# The maximum zone-centre phonon frequency without LO shift of crystals of space group Immm: looking for a match

The task is to find, among 10 crystals of space group Immm, a crystal with a maximum zone-centre phonon frequency without LO shift of 682.1 cm⁻¹ give or take 20.0 cm⁻¹. We work through the candidates one by one, using PBEsol in VASP. Earlier calculations provide the volume per atom of every candidate, as listed here.

```json
[
  {"candidate": "Na2NiO2", "volume per atom (Å³)": 12.2},
  {"candidate": "VAu2", "volume per atom (Å³)": 15.9},
  {"candidate": "Zr2Hf3N5", "volume per atom (Å³)": 11.5},
  {"candidate": "Hf2TiO6", "volume per atom (Å³)": 10.1},
  {"candidate": "KIn2Cl3", "volume per atom (Å³)": 30.8},
  {"candidate": "Pt2Mo", "volume per atom (Å³)": 14.9},
  {"candidate": "CaS2", "volume per atom (Å³)": 22.6},
  {"candidate": "Mg3Hg2O5", "volume per atom (Å³)": 11.6},
  {"candidate": "AgAu2", "volume per atom (Å³)": 16.8},
  {"candidate": "SnPb2S3", "volume per atom (Å³)": 25.0}
]
```

Earlier results show that, for crystals of space group Immm, the maximum zone-centre phonon frequency without LO shift is mostly lower where the volume per atom is larger. This is the rule we use to pick candidates.

We begin with AgAu2, which gives 142.7 cm⁻¹.

That is too low, so next we take a crystal with a smaller volume per atom: Zr2Hf3N5, whose volume per atom is 11.5 Å³. It gives 543.7 cm⁻¹.

The result is below the target. We therefore move to a smaller volume per atom and try Hf2TiO6 (10.1 Å³), which gives 674.0 cm⁻¹.

This is the crystal that meets the target, found after three runs.